Which of 12 crystals of four elements has a density of 10.32 g/cm³, within 0.30 g/cm³? We calculated the density one candidate at a time with SCAN in VASP.

Below, each candidate is shown with its known mean atomic mass.

```
candidate    structure  mean atomic mass (u)
TaCr2WP4          Amm2                 74.08
Ta2W2Si5Ge3         Pm                 90.66
KScSiO4           P6_3                 25.16
KYSn2O6           Amm2                 46.14
Al6As3P2N         P3m1                 38.55
NiWPb2O6         Fm-3m                 75.29
Mn2NiAuSb2       P-62m                101.51
KNaNb2O6          Pmm2                 34.39
TiNbPb2O6       P4/mmm                 65.12
Mg4HfSiO8         C2/m                 30.84
PtIrWMo           Pmm2                166.77
BaHf2PbO6         Pmm2                 79.75
```

In earlier results for crystals of four elements, the density was mostly higher where the mean atomic mass was higher. The search uses this as a guide. A first calculation for PtIrWMo yields a density of 19.09 g/cm³. Since the result is too high, we chose Ta2W2Si5Ge3, whose mean atomic mass is lower at 90.66 u, and obtained 10.48 g/cm³. The target, 10.32 g/cm³, is thus matched within the tolerance, and the search ends with this crystal after two runs.